**Tuning the lattice parameter c of TiO2 (P4_2/mnm) through the share of Ti replaced by Si**

To find the share of Ti replaced by Si at which TiO2 (P4_2/mnm) attains a lattice parameter c of 3.0059 Å, within 0.0100 Å, we performed a series of rigid-ion Morse calculations with LAMMPS. Since runs are possible only at 0, 25, 50, 75 and 100 %, the answer is restricted to these values.

The search started from 75 %, which gives a value of 2.8157 Å. As this falls short of the target and the direction of the dependence was not yet known, we made a second run at 25 % and obtained 2.9407 Å. Because the value moved towards the target but fell short, we went on to 0 %, where the calculation yields 3.0047 Å. This is close enough to the target of 3.0059 Å to fall within the tolerance, which ended the search.